The task is to find the strain along [100] under uniaxial stress at which ZrHfN2 (P4/mmm) has a uniaxial stress of -7.0 GPa, allowing a deviation of 0.7 GPa. To do so, we perform calculations with LAK in VASP 6.6.1. In the present case, a calculation can be run at -2, -1, +1 and +2 % only.

The first run, at -1 %, gives -3.4 GPa. The current value is too high. From physics we expect the following: more stretching needs more tensile stress. Following this, we continue with -2 % and obtain -7.2 GPa. The value agrees with the target of -7.0 GPa within the tolerance, which concludes the search after two runs. Interpolating between the calculated points, we expect exactly -7.0 GPa at about -1.95 %.